For Pd3Sn (Cu3Au type), the biaxial strain in the (111) plane is sought at which the volume per atom comes to 16.737 Å³, with a tolerance of 0.060 Å³. Each run uses PBEsol as implemented in CP2K 2026.2. The available runs are restricted to the settings -3, -1.5, 0, +1.5 and +3 %.

The initial run is made at 0 % and gives 16.178 Å³. As the current value is too low and stretching a crystal usually gives it more volume, the search moves to +1.5 %. The result there is 16.454 Å³.

The last two results, joined by a straight line, reach the target at roughly +3.0 %. At +3 %, the nearest available setting, the result is 16.731 Å³. The result agrees with the target of 16.737 Å³ within the tolerance, so no further run is needed.

For reference, the complete sequence of runs is tabulated below.

| strain (%) | volume per atom (Å³) |
|---|---|
| 0 | 16.178 |
| 1.5 | 16.454 |
| 3 | 16.731 |